Which of 12 crystals of space group P6_3mc has a band gap of 1.8 eV, within 0.1 eV? Candidates are calculated one at a time with PBEsol in GPAW. Structure relaxation was done separately, with PBE.

Candidates and their known mean atomic mass:

```
candidate,mean atomic mass (u)
MnPbS3,71.7
SiPbC2,64.8
MgBeSe2,47.8
SnC,65.4
Zn2SeS,60.4
Si2GeC3,27.5
Hg2SeS,128.1
ZrSi2C3,30.6
MoN,55.0
SrMnS3,47.7
SnSiO4,35.1
ZrSiO4,30.6
```

Among crystals of space group P6_3mc, earlier results show that a higher mean atomic mass mostly goes with a smaller band gap. This guides the choice of candidates. Starting with SiPbC2, the result is 0.7 eV. The result lies below the target, so the search moves to a lower mean atomic mass. SrMnS3, at 47.7 u, gives 0.0 eV. The step to SrMnS3 led away from the target, which shows that mean atomic mass is only a rough guide. The search proceeds. To raise the result, Si2GeC3 is tried, with a lower mean atomic mass of 27.5 u. It gives 1.8 eV. The crystal therefore meets the target 1.8 eV, which completes the search.